Using PBE+D2 in Quantum ESPRESSO 7.5, we searched for the biaxial strain in the (0001) plane at which MoS2 (R3m) has an electronic permittivity of 12.93, within 0.02. Structural relaxation had been done with PBE+D3(BJ) before these calculations. Only -3, -2, -1 and 0 % are available as settings for the runs.

The first run, at -3 %, gives 12.71. The first run, at one end of the range of settings, gave a value below the target. All remaining settings lay on one side of it. We therefore ran -2 % next, which gave 12.79. The linear estimate is -0.2 %. The nearest setting we can use is 0 %. It gives 13.09. From a straight line through the last two results, the target lies at about -1.1 %. At -1 %, the closest setting, the value is 12.92. The target was 12.93, and this result is within the tolerance. The search ended after four runs.

We list the runs in the table below. They appear in the order in which they were made.

```
strain (%)  electronic relative permittivity
-3                                     12.71
-2                                     12.79
0                                      13.09
-1                                     12.92
```